The search covers 12 crystals that contain titanium and looks for a formation energy of -3.0194 eV/atom within 0.1000 eV/atom. Each candidate is calculated in turn with r2SCAN in GPAW. The following table gives the mean atomic mass of every candidate, known in advance.

```
candidate,mean atomic mass (u)
TiMoSi4 (P2/c),43
Sr3Sc2TiO9 (P-3m1),36
TiNb2CN2 (P3m1),46
ZrHfTi2N4 (Cm),53
ZrHfTiGeO8 (Pm),43
TiWSiC (R3m),68
Zr2TiNbSi8 (Amm2),46
Ti3AlC (Pm-3m),37
Ti3VO8 (Cm),27
Mg2TiSiO6 (Cm),22
Zr3Hf2Ti3Si8 (Pmm2),62
Hf3TiAl2C2 (P-3m1),83
```

The choice is guided by earlier results for crystals that contain titanium: a higher mean atomic mass there mostly comes with a higher formation energy.

Starting with TiNb2CN2, the result is -1.1931 eV/atom. Since the value is too high, the next candidate is Mg2TiSiO6, whose mean atomic mass is lower (22 u). Result: -3.0303 eV/atom. With this crystal the target -3.0194 eV/atom is met, and the search ends after two runs.